This page records a search for the biaxial strain in the (110) plane that gives ZrV2H4 (I4_1/a) a density of 5.320 g/cm³, within 0.010 g/cm³. All runs were made with MACE-MPA-0 in MACE. No settings other than 0, +1.2, +2.4 and +3.6 % are accessible for the runs.

A first run at 0 % gives 5.523 g/cm³. It is known that stretching a crystal usually lowers its density. With the current value too high, the search was therefore moved to +2.4 %, which gave 5.386 g/cm³. Linear estimation from the last two runs points to about +3.6 %, so +3.6 % is used as the nearest setting. This yields 5.320 g/cm³. The target of 5.320 g/cm³ is reached within the tolerance. No further settings were tried.